### Selecting from crystals that contain silicon a crystal of given effective hole mass

The task is to find one of 8 crystals that contain silicon whose effective hole mass is 0.7 mₑ, within 0.1 mₑ. The effective hole mass is obtained from calculations with PBEsol in VASP, made for a single candidate at a time.

As a starting point, the following table lists the band gap for each candidate, as known from earlier calculations.

```
candidate  structure  band gap (eV)
ZrSiO4        Pmc2_1            4.5
TiSi3C4        P-4m2            1.0
Li2ZrSiO5     P4/nmm            4.7
SiSe2       P4_12_12            1.3
ZrSi2SnO8      I-4m2            2.8
SiSnSe4           C2            1.0
TiSi3O8         P3m1            4.3
Sr2SiO4       I4/mmm            4.1
```

For crystals that contain silicon, earlier results suggest a simple guide: a larger band gap usually comes with a larger effective hole mass. The choice of candidates follows this rule.

The first candidate is ZrSiO4, whose effective hole mass comes out as 3.3 mₑ.

As the last result is too high, we move to TiSi3C4, whose band gap is smaller at 1.0 eV, and obtain 0.7 mₑ.

This is the crystal that was sought, and the search ends here.